Calculations with G0W0@PBE in VASP are used to find the biaxial strain in the (001) plane at which the band gap of GeO2 (rutile) equals 3.799 eV within 0.020 eV. The crystal structures were relaxed beforehand with PBEsol. Runs are restricted to -1.2, 0, +1.2 and +2.4 %, and the search is confined to these settings.

The search begins at 0 %, with a result of 3.630 eV.
That is too low, and one run does not show which way to go, so a second run follows at -1.2 %. It gives 3.803 eV.
Since the result is within the tolerance, the search ends.
Exactly 3.799 eV would fall near -1.17 %, interpolated from the runs.